Which of 12 crystals of space group I-4m2 that contain carbon has a density of 6.2 g/cm³, within 0.2 g/cm³? To find out, the density is calculated for one candidate at a time with r2SCAN in the unnamed code. The following table gives the known mean atomic mass of each candidate.

| candidate | mean atomic mass (u) |
|---|---|
| GeSn3C2 | 75.46 |
| Nb2Ge2SnC | 76.97 |
| SiC | 20.05 |
| Si12SnC3 | 30.74 |
| Ti2Mo2CN | 52.28 |
| Zr4CN2 | 57.85 |
| ZrZnAgC2 | 57.70 |
| Si12Sn3C | 44.07 |
| V2Ge2SnC | 62.98 |
| Ta2Ge2SnC | 106.31 |
| Si4PbC5 | 37.96 |
| SnC | 65.36 |

Since earlier results for crystals of space group I-4m2 that contain carbon show that a higher mean atomic mass mostly goes with a higher density, the mean atomic mass of each candidate serves as a guide in choosing which one to try.

Our first calculation is for V2Ge2SnC, and it returns a density of 5.8 g/cm³. Because the last value is too low, the next candidate should have a higher mean atomic mass. GeSn3C2, at 75.46 u, is chosen and yields 6.3 g/cm³. This is within the tolerance around the target of 6.2 g/cm³, so the crystal sought has been found.